**Selecting one of the crystals that contain tin by its mean nearest-neighbour distance**

Goal: among 11 crystals that contain tin, find one with a mean nearest-neighbour distance of 2.26 Å within 0.03 Å. The mean nearest-neighbour distance is computed with rSCAN in VASP for one candidate after another. I start from the mean atomic mass, which is available for all candidates:

| candidate | structure | mean atomic mass (u) |
|---|---|---|
| CsSnBr3 | cubic perovskite | 98 |
| Ge3Sn | P-4m2 | 84 |
| Sn2SeS | R-3m | 87 |
| Ru4Si3Sn | R3 | 76 |
| Ba3Zr2SnO9 | P-3m1 | 57 |
| Fe3Sn | Fm-3m | 72 |
| LaPtSn | P-62m | 151 |
| Ti4PdPt3Si3Sn | R3m | 91 |
| Ni3Sn | Pmmn | 74 |
| TiSnPb2O6 | I4mm | 68 |
| Pd3Sn | Cu3Au type | 109 |

Earlier results for crystals that contain tin show that those with a higher mean atomic mass mostly have a larger mean nearest-neighbour distance. I used this to guide the choice.

The first candidate is Ni3Sn, with a mean nearest-neighbour distance of 2.53 Å. Since the result is above the target, I picked a crystal with a lower mean atomic mass: Ba3Zr2SnO9, at 57 u. It gives 2.25 Å. The result meets the target value 2.26 Å, so this is the crystal I was looking for.